## Selecting from crystals of space group P-6m2 a crystal of given density

The task is to find one of 10 crystals of space group P-6m2 whose density is 7.8 g/cm³, within 0.4 g/cm³. The density is obtained from calculations with PET-OMAD-S in UPET 0.3.1, made for a single candidate at a time.

The table below lists the mean atomic mass, already known, for each of the candidates.

```
candidate  mean atomic mass (u)
Ag3Au3Sn2                 144.0
CaCdAsCl                   65.7
Sc2Zn2P2C                  42.1
ZrHf5                     163.9
SiGe3                      61.5
TiWSi2                     72.0
Al3Rh                      46.0
Tl3IBr2                   150.0
GaIr2Sn                   143.2
TaNb4P5                    70.7
```

The candidates are chosen with a rule drawn from earlier results for crystals of space group P-6m2, in which those with a higher mean atomic mass have mostly shown a higher density.

We begin with CaCdAsCl, for which the calculation gives 3.9 g/cm³. As the last result is too low, we move to GaIr2Sn, whose mean atomic mass is higher at 143.2 u, and obtain 13.5 g/cm³. As the last result is too high, we move to TiWSi2, whose mean atomic mass is lower at 72.0 u, and obtain 8.2 g/cm³. With this value inside the tolerance, the crystal in question has been found.